This memo reports a search among 16 crystals that contain magnesium for one with a band gap of 1.84 eV, to within 0.09 eV. Candidates are calculated one after another with PBEsol using VASP 6.6.1.

Below are the candidates with their formation energy, obtained in earlier calculations.

```json
[
  {"candidate": "Mg8SiSn3 (Pm-3m)", "formation energy (eV/atom)": -0.1893},
  {"candidate": "MgZnPb3Te5 (Cm)", "formation energy (eV/atom)": -0.3881},
  {"candidate": "MgCu2S2 (I4/mmm)", "formation energy (eV/atom)": -0.4434},
  {"candidate": "MgZn5Te6 (R3)", "formation energy (eV/atom)": -0.4569},
  {"candidate": "Mg5TeS4 (R3m)", "formation energy (eV/atom)": -1.2559},
  {"candidate": "MgZn5S6 (R3)", "formation energy (eV/atom)": -0.9071},
  {"candidate": "Mg4Ga2Ag2Se3S5 (P1)", "formation energy (eV/atom)": -0.9091},
  {"candidate": "Mg3In2GeO8 (Cm)", "formation energy (eV/atom)": -2.1794},
  {"candidate": "Mg2HgTe2Se (I-4m2)", "formation energy (eV/atom)": -0.6987},
  {"candidate": "Mg3Au (P6_3/mmc)", "formation energy (eV/atom)": -0.4044},
  {"candidate": "MgHgSb (half-Heusler)", "formation energy (eV/atom)": -0.0350},
  {"candidate": "Mg6SnO7 (R-3m)", "formation energy (eV/atom)": -2.4952},
  {"candidate": "Mg3SbAs (C2/m)", "formation energy (eV/atom)": -0.4685},
  {"candidate": "MgCd4S5 (I-4)", "formation energy (eV/atom)": -0.7783},
  {"candidate": "MgIr4O8 (R3m)", "formation energy (eV/atom)": -0.7151},
  {"candidate": "Mg2ZnCdW4O16 (C2)", "formation energy (eV/atom)": -2.2266}
]
```

Within crystals that contain magnesium, the formation energy and the band gap have tended to move in opposite directions: those with a higher formation energy mostly have a smaller band gap. This informs the choice.

Starting with Mg8SiSn3 gives a band gap of 0.00 eV. Next, Mg5TeS4, picked for its lower formation energy of -1.2559 eV/atom because the last value was too low. It returns 1.07 eV. From the last two results, a linear estimate calls for a formation energy of roughly -2.0235 eV/atom. Next is Mg3In2GeO8, with -2.1794 eV/atom, returning 1.82 eV. Target of 1.84 eV met. This crystal is the one the search was after.